We look for a crystal with a band gap of 3.3 eV, give or take 0.2 eV, among 8 crystals that contain zirconium. The band gap is computed for one candidate after another, with PW91 in GPAW. All calculations start from structures relaxed with PBEsol.

The mean atomic mass of each candidate is known beforehand and is shown below.

| candidate | mean atomic mass (u) |
|---|---|
| ZrZnO3 (R3c) | 41 |
| ZrSnPb2O6 (I4mm) | 72 |
| ZrHfGeSnO8 (Pm) | 49 |
| ZrPtSiGe (Pm) | 97 |
| ZrTiSi2O8 (P1) | 27 |
| ZrTaSi2 (Pmc2_1) | 82 |
| Zr2HfTaSi4 (Pmm2) | 82 |
| Sr2ZrHfO6 (I4/m) | 54 |

Earlier results for crystals that contain zirconium show that those with a higher mean atomic mass mostly have a smaller band gap, which helps choose where to look next.

First up is ZrHfGeSnO8, with a band gap of 2.1 eV. Below the target. ZrTiSi2O8 has a lower mean atomic mass, 27 u, and gives 4.0 eV. A straight line through the last two results puts the target at a mean atomic mass of about 35 u. Of the candidates left, ZrZnO3 comes nearest (41 u), and it gives 3.8 eV. We are closing this search with no hit. Judging by the results so far and the rule we searched by, the mean atomic mass of the wanted crystal should lie between 41 u and 49 u. None of the untried candidates has a mean atomic mass in that interval. The closest was ZrZnO3, with 3.8 eV.